**Finding the pressure that gives IrSi (Pnma) a chosen volume per atom**

Goal of this search: a volume per atom of 14.17 Å³ for IrSi (Pnma), with a tolerance of 0.04 Å³. The setting varied is pressure. Calculations use MACE-MPA-0 in MACE 0.3.16. Each run must use one of the listed settings. These are 0, 2.5, 5, 7.5 and 10 GPa.

First try: 0 GPa. This gives 14.40 Å³. Here the result is too high. It is known that pressure lowers the volume per atom. Following this, we try 5 GPa. It yields 13.97 Å³. Draw a straight line through the last two results. It hits the target at about 2.7 GPa. We run the nearest setting, 2.5 GPa, and get 14.18 Å³. That is close enough to 14.17 Å³. The search stops after three runs.